For Y3ZnTlP4 (P-43m), the share of P replaced by As is sought at which the formation energy equals −0.7812 eV/atom within a tolerance of 0.0030 eV/atom. The calculations use PET-OMat-S in UPET. At settings other than 0, 25, 50, 75 and 100 %, no runs could be done.

The first run, at 100 %, gives −0.7654 eV/atom. The first run was made at one end of the available range of settings, and its value was too high. Only settings on one side therefore remain, and the next run, at 50 %, gives −0.7933 eV/atom.

A linear estimate from the last two results places the target near 72 %. The run is made at 75 %, the closest available setting, and yields −0.7798 eV/atom. The deviation from the target is now within the tolerance, and the search is concluded.